### A target minimum direct gap among crystals of space group I-4

Which of 13 crystals of space group I-4 has a minimum direct gap of 1.54 eV, within 0.20 eV? To find out, we run PBE calculations in Quantum ESPRESSO 7.5, one candidate per run.

From earlier calculations we already know the mean nearest-neighbour distance of each candidate:

| candidate | mean nearest-neighbour distance (Å) |
|---|---|
| Al2CdS4 | 2.3162 |
| ZrSi5N8 | 1.7683 |
| Si9Sn | 2.3900 |
| ZrHfSi2O8 | 1.7462 |
| In2CdSe4 | 2.6439 |
| Sc2CdS4 | 2.4679 |
| LiGeBO4 | 1.6022 |
| Al2CdTe4 | 2.6907 |
| VBi2AsO8 | 1.8580 |
| SnSiO4 | 1.6910 |
| TiSiO4 | 1.6597 |
| BPO4 | 1.4823 |
| Si5GeC4 | 1.9596 |

We can lean on earlier results here. For crystals of space group I-4, a larger mean nearest-neighbour distance mostly comes with a smaller minimum direct gap.

The first candidate is TiSiO4, and it gives 4.29 eV.

The result exceeds the target, and the search turns to a larger mean nearest-neighbour distance. The choice is Al2CdS4, at 2.3162 Å, which yields 2.77 eV.

That is too high, so a crystal with a larger mean nearest-neighbour distance comes next: Al2CdTe4, with a mean nearest-neighbour distance of 2.6907 Å. It gives 1.62 eV.

This is the crystal that meets 1.54 eV, and we stop.